**A search among crystals of space group Cm for a given density**

The task is to identify which of 12 crystals of space group Cm has a density within 0.100 g/cm³ of 4.466 g/cm³, calculating the density with PBEsol in VASP 6.6.1 for one candidate at a time.

Already available is the mean atomic mass of every candidate, as shown below.

<table>
<tr><th>candidate</th><th>mean atomic mass (u)</th></tr>
<tr><td>Al3AsP2</td><td>36.30</td></tr>
<tr><td>AlB3As2N2</td><td>29.66</td></tr>
<tr><td>TaNbCoO6</td><td>47.64</td></tr>
<tr><td>Cu2HgSnSeS3</td><td>77.69</td></tr>
<tr><td>Ba2AlGaSi2H2</td><td>53.69</td></tr>
<tr><td>Al4GaInP6</td><td>39.86</td></tr>
<tr><td>MnZnTeSe</td><td>81.72</td></tr>
<tr><td>AlGaIn4As3P3</td><td>72.81</td></tr>
<tr><td>GaB2PN2</td><td>25.06</td></tr>
<tr><td>CaNbVO6</td><td>31.10</td></tr>
<tr><td>CaMgMn3O8</td><td>27.48</td></tr>
<tr><td>CaHf2ZnO4F4</td><td>50.20</td></tr>
</table>

Earlier results for crystals of space group Cm show that those with a higher mean atomic mass mostly have a higher density. This guides the choice of candidates.

1. The first candidate is CaNbVO6, with a density of 4.021 g/cm³.
2. To bring the value up, Al3AsP2 is chosen for its higher mean atomic mass of 36.30 u. It yields 2.837 g/cm³.
3. The result for Al3AsP2 moved away from the target, against the rule of thumb, so the mean atomic mass is not all that counts. The search continues. Since the value is below the target, the next candidate has a higher mean atomic mass: Ba2AlGaSi2H2 at 53.69 u, giving 4.439 g/cm³.

The search therefore ends: this is the crystal sought.